### Finding the strain along [1-100] under uniaxial stress at which TaWC2 (R-3m) reaches a target volume per atom

We seek the strain along [1-100] under uniaxial stress at which the volume per atom of TaWC2 (R-3m) reaches 10.680 Å³ within 0.006 Å³, using calculations with PBEsol in VASP. The accessible settings are limited to -0.8, 0, +0.8 and +1.6 %.

The calculation at 0 % comes first and gives 10.603 Å³. As stretching a crystal usually gives it more volume and the result so far is too low, the search moves to +0.8 %, giving 10.640 Å³. A straight line through the last two runs reaches the target at about +1.66 %. The nearest available setting, +1.6 %, gives 10.677 Å³. This lies within tolerance, so the search stops after three runs.